### Screening of crystals of three elements for a chosen minimum direct gap

I wanted to find which of 15 crystals of three elements has a minimum direct gap of 1.18 eV, within 0.10 eV, calculating the minimum direct gap for one candidate at a time with PBEsol in GPAW.

The formation energy of each candidate is known from earlier calculations and is listed below.

| candidate | formation energy (eV/atom) |
|---|---|
| FePCl (Pmn2_1) | −0.504 |
| Zn4Se3S (P3m1) | −0.696 |
| BPS4 (I-4) | −0.327 |
| Ag2BrCl (R-3m) | −0.394 |
| Cd3HgS4 (Pm) | −0.535 |
| InAsF4 (Cmmm) | −1.771 |
| W3TeO12 (Amm2) | −1.856 |
| BaPdS2 (Imma) | −1.084 |
| ZrSnS4 (I-4) | −0.745 |
| HfSi3O8 (R3m) | −2.815 |
| ScBiO3 (R3c) | −2.430 |
| ZrSnO4 (Pc) | −2.619 |
| Zr3Si3N8 (R3) | −1.200 |
| Zn2Sn3O8 (C2/m) | −1.583 |
| WSb2O6 (Aea2) | −1.740 |

For crystals of three elements, earlier results show that a higher formation energy mostly goes with a smaller minimum direct gap, and I choose the next candidate on that basis.

1. I started with InAsF4 and obtained 1.44 eV.
2. To bring the value down, I picked WSb2O6, with a higher formation energy (−1.740 eV/atom), and got 1.17 eV.

This is the crystal the search was meant to find, and no further candidates need checking.